For W (bcc), the energy above the undeformed crystal depends on the biaxial strain in the plane normal to [111]. This search finds the biaxial strain in the plane normal to [111] that gives an energy above the undeformed crystal of 3.8 meV/atom, within 1.0 meV/atom. The calculations are done with r2SCAN in the unnamed code. Runs are possible only at the following settings: -2.5, -2.08, -1.67, -1.25, -0.83 and −0.42 %.

A first calculation is made at −1.25 %. It returns 8.7 meV/atom. The value so far is too high. Since the energy rises as the crystal is deformed further, the next setting is taken from the side this points to. That setting is −0.42 %. It gives 1.0 meV/atom. The results at −1.25 % and −0.42 % bracket the target. The next run therefore uses −0.83 %, which lies between them. It gives 3.8 meV/atom. The target of 3.8 meV/atom is reached within the tolerance. The search stops after three runs.